The task is to pick from 14 crystals of four elements one whose band gap is 1.09 eV, to within 0.09 eV. I run PW91 calculations in GPAW for one candidate after another. I took the crystal structures from earlier relaxations with PBEsol. The mean atomic mass of each candidate is already known and listed below.

```
candidate,structure,mean atomic mass (u)
CdCu2SnSe4,I-42m,84
VInGeC,R3m,63
Li2NbAsO6,R3,28
BaSrTi2O6,Pm,42
VMnB2O6,R-3,22
SnPbSbCl,R3m,121
Mg3Zn3Se2S4,R3,46
GaIn3Cd2O8,R-3m,55
Ga2InBAs4,Pm,71
Sc2AlBiO6,P-6m2,42
GaInSbP,P3m1,84
HfTi2GeO8,Pmm2,40
Ga2Tl2Te3Se,Fmm2,126
Hf3CoRu2B3,Amm2,92
```

Among crystals of four elements, a higher mean atomic mass has mostly gone with a smaller band gap in earlier results, and this guides my choice.

The first candidate is Ga2Tl2Te3Se. Its band gap is 0.24 eV.

The value is too low, so the next candidate is Hf3CoRu2B3, with a lower mean atomic mass of 92 u. It yields 0.00 eV.

Contrary to the rule of thumb, Hf3CoRu2B3 brings me further from the target. I note that the mean atomic mass is not all that counts and carry on. Since that falls short, I pick GaIn3Cd2O8, with the lower mean atomic mass of 55 u. Its result is 1.09 eV.

This crystal is the answer, and I need no further candidates.